The question was which of 11 crystals of space group P3m1 that contain selenium had a minimum direct gap of 0.79 eV, within 0.04 eV. We calculated the minimum direct gap one candidate at a time, with LDA in Quantum ESPRESSO. The table shows the volume per atom of the candidates, as found in earlier calculations.

\begin{tabular}{lr}
\hline
candidate & volume per atom (Å³) \\
\hline
Mg6SeS5 & 22.4 \\
SiSeS & 19.0 \\
WMoTe3Se & 22.9 \\
BeCd2Te2Se & 27.5 \\
ZrSeS & 22.3 \\
Mo2Te2SeS & 20.8 \\
MgCd2Te2Se & 30.6 \\
Mo2TeSe3 & 20.5 \\
Cd4SeS3 & 24.8 \\
Pb3TeSeS & 28.1 \\
Zn2SeS & 20.0 \\
\hline
\end{tabular}

The choice followed earlier results for crystals of space group P3m1 that contain selenium. In these, the minimum direct gap was mostly smaller where the volume per atom was larger.

Mo2TeSe3 was calculated first. The minimum direct gap was 1.15 eV.

Above the target. A crystal with a larger volume per atom was needed. We took ZrSeS (22.3 Å³), which gave 1.11 eV.

The result was above the target. We chose WMoTe3Se, whose volume per atom was larger at 22.9 Å³. It gave 0.77 eV.

That was within the tolerance, so this crystal was the one sought. No more crystals were tried.